Sought: one of 11 crystals of space group P-6m2 with an elastic constant C33 of 50.27 GPa, within 10.00 GPa. Candidates are calculated one at a time with MACE-MPA-0 in MACE. The mean nearest-neighbour distance of each candidate, known from earlier calculations, is listed below.

```
candidate  mean nearest-neighbour distance (Å)
Ni3Ag3Sn2                                 2.77
NbNi6Mo                                   2.55
AgSn3                                     3.11
Ti2TaN3                                   2.17
HfTaAlC                                   2.39
K3ICl2                                    3.29
CuRu3                                     2.64
CaPbP                                     3.01
Mn4AlGaC2                                 2.12
Al2Ni7Si2                                 2.35
Sc3Mn3Sn2                                 2.84
```

Among crystals of space group P-6m2, those with a larger mean nearest-neighbour distance have mostly had a lower elastic constant C33 in earlier results, and the search uses this.

First candidate: NbNi6Mo. Its elastic constant C33 comes out as 350.82 GPa. This is too high, so the next candidate has a larger mean nearest-neighbour distance: AgSn3, with 3.11 Å. It gives 59.88 GPa. The result is within the tolerance. This crystal is the one sought, found after two runs.